### The mean nearest-neighbour distance of Cu3AuSn4 (C2/m) as a function of biaxial strain in the (001) plane

The question here: at what biaxial strain in the (001) plane does the mean nearest-neighbour distance of Cu3AuSn4 (C2/m) reach 2.5742 Å, within 0.0010 Å? We answer it with PET-MAD-S 1.6 calculations in UPET. Keep in mind that the runs are limited to -2.25, -1.5, -0.75 and 0 %.

We start at 0 % and get 2.5994 Å.
We are too high at the moment. Recall that stretching a crystal usually moves its atoms apart. Following that, we try -1.5 % next, which gives 2.5820 Å.
The last two runs, joined by a straight line, point to roughly -2.17 %. We take -2.25 %, the nearest option, which gives 2.5737 Å.
This is within the tolerance, and no further runs are needed.